Which of the 10 crystals of two elements reaches a band gap of 3.68 eV, within 0.10 eV, follows from calculations with PBE0+D3(BJ)-ATM in the unnamed code, run for one candidate at a time. Before these calculations, a relaxation with PBEsol fixed the crystal structures. The following table lists the mean atomic mass of each candidate, which is already known.

```
candidate,mean atomic mass (u)
TiO2 (I4_1/amd),26.62
SiC (R3m),20.05
SiC (P6_3mc),20.05
HfO2 (I4_1/amd),70.16
SiC (zinc blende),20.05
Nb2O5 (P2/m),37.97
Ta2O5 (Cmmm),63.13
SiC (wurtzite),20.05
ZrO2 (I4_1/amd),41.07
SnO2 (I4_1/amd),50.24
```

Among crystals of two elements, a higher mean atomic mass mostly goes with a larger band gap, according to earlier results. The search uses this to choose candidates.

1. The first result, for Ta2O5, is 4.40 eV.
2. That is too high, so the next candidate has a lower mean atomic mass: SnO2, with a mean atomic mass of 50.24 u. It gives 3.97 eV.
3. A straight line through the last two results puts the target at a mean atomic mass of about 41.55 u. Among the remaining candidates, ZrO2 comes nearest (41.07 u) and gives 6.33 eV.
4. The result for ZrO2 moves away from the target, against the rule of thumb, so the mean atomic mass does not settle the matter alone. Since the value lies above the target, the search picks SiC (R3m), whose mean atomic mass of 20.05 u is lower. It gives 3.63 eV.

The search ends here, after four runs, with this crystal as the answer.